Which of 16 crystals that contain tellurium has a band gap of 0.831 eV, within 0.040 eV? To answer this, we calculate the band gap with PBE+D3(BJ) in CP2K, one candidate at a time.

We start from the mean atomic mass, which is known for all candidates. It is listed here:

```
candidate	mean atomic mass (u)
Sb4TeSe4O (Cm)	94.7
CdTe (P3_121)	120.0
LaAlTe3 (I-4m2)	109.7
CdPbTeSe (Pmm2)	131.5
In4PbTe7 (P-3m1)	130.0
Hg2TeSe (Pmc2_1)	151.9
GaInTe2 (P-6m2)	109.9
Ga4TeSe2S (P2/m)	74.6
KAlTe2 (I4/mcm)	80.3
GaAgTe2 (Ama2)	108.2
Sr2TeO (R-3m)	79.7
B2Te5 (I4/m)	94.2
Bi4Sb4TeSe5S6 (Pm)	101.9
Sb2Te2S (P3m1)	106.2
InTe (P-6m2)	121.2
Zn2Hg2Te2SeS (Pmm2)	112.3
```

Among crystals that contain tellurium, earlier results show a general pattern: where the mean atomic mass is higher, the band gap is mostly smaller. This helps guide the search. The search starts with Sr2TeO, which gives 0.937 eV. Too high. KAlTe2, with a higher mean atomic mass of 80.3 u, comes next. It yields 1.609 eV. Contrary to the rule of thumb, KAlTe2 takes us further from the target. This shows that the mean atomic mass is not the only thing that matters, and we go on. Since the value was too high, I went for Zn2Hg2Te2SeS, with a higher mean atomic mass of 112.3 u. It came out at 0.000 eV. Joining the last two results with a straight line points to a mean atomic mass near 95.8 u. The closest remaining candidate is Sb4TeSe4O, at 94.7 u, which yields 0.000 eV. Below the target: a lower mean atomic mass is needed, and B2Te5, at 94.2 u, gives 0.836 eV. This crystal therefore meets the target, and the search stops after five runs.